This search looks for the biaxial strain in the (001) plane at which the Fermi velocity of MoSiC2 (P-4m2) comes to 3.885 ×10⁵ m/s, to within 0.005 ×10⁵ m/s. r2SCAN calculations, run in VASP 6.6.1. Runs are possible only at 0, +1, +2 and +3 %.

First run at 0 % gives 3.823 ×10⁵ m/s.

Too low on the first run, which already used an extreme setting. The search can only continue on the opposite side. +2 % gives 3.886 ×10⁵ m/s.

This result is close enough to 3.885 ×10⁵ m/s, and the search ends.